Finding a crystal with a chosen transverse speed of sound among crystals of four elements

The question is which of 14 crystals of four elements has a transverse speed of sound of 2.945 km/s, within 0.080 km/s. The transverse speed of sound is calculated with PET-OMat-S in UPET, one candidate at a time.

Earlier calculations give the following mean nearest-neighbour distances for the candidates:

```
candidate,structure,mean nearest-neighbour distance (Å)
MgMn6Al3As3,P-6m2,2.56
Al2GaIn3N6,P31m,1.98
Ta2CrW3C6,Cm,2.18
MnFeNi9Pt,P3m1,2.50
VW2CN2,P3m1,2.15
SrTiNi2P2,R3m,2.40
Ti3V3Tl2C2,P-4m2,2.25
Mg2Zn2SeS3,P3m1,2.41
FeCoPdRh,Pmmm,2.64
ZrCu2PbSe4,Pm,2.52
Ti2TaAl2W3,C2,2.59
HgSnTeS,P4/mmm,2.83
TaCuRhRu,P4mm,2.64
TiAlCoIr,P4mm,2.57
```

Among crystals of four elements, a larger mean nearest-neighbour distance has mostly gone together with a lower transverse speed of sound in earlier results, and we can use that to pick candidates. The calculation for ZrCu2PbSe4, the first candidate, gives 1.926 km/s. We are below the target, so I chose Ta2CrW3C6, which has a smaller mean nearest-neighbour distance (2.18 Å). The calculation gives 3.874 km/s. Fitting a straight line to the last two results gives a mean nearest-neighbour distance of about 2.34 Å. The remaining candidate closest to that is SrTiNi2P2 (2.40 Å), and it comes out at 2.917 km/s. So this crystal is the one, found after three runs.